# Finding the share of Zr replaced by Hf that gives ZrSiGe (F222) the wanted mean nearest-neighbour distance

We look for the share of Zr replaced by Hf that gives ZrSiGe (F222) a mean nearest-neighbour distance of 2.6742 Å, within 0.0010 Å, using PBEsol calculations in VASP 6.6.1. Keep in mind that calculations are possible at 0, 25, 50, 75 and 100 % only.

A first calculation at 100 % yields 2.6597 Å.

Since the starting setting was an extreme one and its result came out too low, the search can only move in one direction. Trying 50 % gives 2.6714 Å.

That moved in the right direction, though not far enough. Going further, to 0 %, gives 2.6825 Å.

The target lies between the results at 0 % and 50 %, so the next run is at 25 %, between the two. It gives 2.6748 Å.

With this, the result is within the tolerance and we stop after four runs.

An interpolated setting for exactly 2.6742 Å would be about 29.4 %.